The aim of this search is to find the biaxial strain in the (001) plane at which the strain normal to the plane of HfN (rock salt) reaches -1.191 %, within 0.100 %. Each setting is checked by a calculation with r2SCAN in VASP. No runs can be made between the listed settings, which are -3, -1.5, +1.5 and +3 %.

At -3 %, the starting point, the result is 1.191 %. It is known that a crystal that is stretched in a plane usually gets thinner across it. With the value so far too high, the workflow continues on the side this indicates and calculates +1.5 %, which yields -0.599 %. From the last two points, a linear estimate places the target at roughly +3.0 %. The run at +3 %, the closest setting on offer, returns -1.252 %. Since the result falls inside the tolerance, the search is complete after three runs.